# Screening films that contain indium for a prescribed electron affinity

Calculations with LDA in VASP are used to search 14 films that contain indium for one with an electron affinity of 4.25 eV, within 0.04 eV. Only one candidate is calculated at a time. For each candidate, the band gap has been calculated previously. These values are collected in the table.

| candidate | crystal structure | film | band gap (eV) |
|---|---|---|---|
| Al4InSbAs4(010) | Imm2 | 8.2 Å | 0.78 |
| Al2InBSb4(11-20) | R3m | 4.2 Å | 1.22 |
| InAlSb2(11-20) | R3m | 4.4 Å | 1.20 |
| In3AsP2(11-20) | P3m1 | 8.3 Å | 1.09 |
| ScInCu2O4(11-20) | P-3m1 | 6.4 Å | 0.66 |
| GaInAsP(11-20) | R3m | 6.1 Å | 0.26 |
| Al2InAs3(100) | I-4m2 | 4.1 Å | 1.55 |
| InAuCl2(001) | – | 9 Å, Au at the surface | 2.47 |
| InGaZnO4(11-20) | R3m | 8.2 Å | 1.45 |
| GaInAsN(11-20) | R3m | 3.6 Å | 1.34 |
| Al2In3AsP4(11-20) | R3m | 6.1 Å | 0.53 |
| Sc2Ga5In3N10(11-20) | – | 8 Å, Sc at the surface | 1.47 |
| InP(110) | zinc blende | 8.2 Å | 1.18 |
| InTlTe2(101) | I4/mcm | 5.4 Å | 0.86 |

The selection is guided by earlier results for films that contain indium, in which a larger band gap mostly accompanies a smaller electron affinity.

InAuCl2(001) is calculated first. The result is 4.08 eV.

Since the result falls short of the target, the next candidate should have a smaller band gap. Al2InAs3(100) is chosen (1.55 eV), and 3.96 eV is obtained.

The rule of thumb is not followed by Al2InAs3(100), whose result lies further from the target. Factors other than the band gap must therefore play a part, and the search is continued. As the result is too low, Al2InBSb4(11-20) is taken next, its band gap of 1.22 eV being smaller. The calculation gives 4.02 eV.

This is too low, so a crystal with a smaller band gap is taken next: InTlTe2(101), whose band gap is 0.86 eV. It gives 4.23 eV.

The crystal sought has thus been found, after four runs.